Which of 12 crystals of space group P4/mbm has an elastic constant C12 of 65.0 GPa, within 8.0 GPa? Elastic constant C12 is calculated one candidate at a time with PET-OMat-S in UPET.

The table gives the mean nearest-neighbour distance of each candidate, taken from earlier calculations.

| candidate | mean nearest-neighbour distance (Å) |
|---|---|
| Zr2WSi2 | 2.570 |
| Ga2Mo3 | 2.543 |
| Sc2Ag2Sn | 2.861 |
| Hf2TaSi2 | 2.577 |
| Zr2TaSi2 | 2.594 |
| Ga5Mo2 | 2.687 |
| Zr2CrB2 | 2.242 |
| Ti2RuSi2 | 2.465 |
| Hf3Ga2 | 2.696 |
| Sc2Pd2Pb | 2.844 |
| Ti2PdSi2 | 2.465 |
| CaY2Ge2 | 2.868 |

In earlier results for crystals of space group P4/mbm, the elastic constant C12 is mostly lower when the mean nearest-neighbour distance is larger. This is used to pick candidates. Run 1 is Ga2Mo3, with elastic constant C12 at 274.5 GPa. The result is too high, so CaY2Ge2 follows, its mean nearest-neighbour distance larger at 2.868 Å. Result 42.8 GPa. By a straight line through the last two points, the target lies near 2.837 Å in mean nearest-neighbour distance. Sc2Pd2Pb (2.844 Å) is nearest and gives 81.1 GPa. To bring the result down, Sc2Ag2Sn was tried, having a larger mean nearest-neighbour distance of 2.861 Å. It gives 62.9 GPa. That meets the target. The search ends with this crystal after four runs.